At which thickness of a film with (11-20) faces does the electron affinity of CdCN2 (R-3m) come to 3.229 eV, within 0.005 eV? Calculations with LDA in VASP are used to answer this. The crystal structures were relaxed with HSE06 before these calculations. Results can be obtained for 5.3, 8.8, 12.3 and 15.9 Å, and for no setting in between or beyond.

The first run, at 5.3 Å, gives 3.261 eV. The first run used the setting at one end of the range. Its value was too high. Only settings on one side are left, so 12.3 Å is next. It gives 3.192 eV. Since the results at 5.3 Å and 12.3 Å bracket the target, 8.8 Å is chosen next and gives 3.231 eV. This meets the target within the tolerance. The search ends after three runs.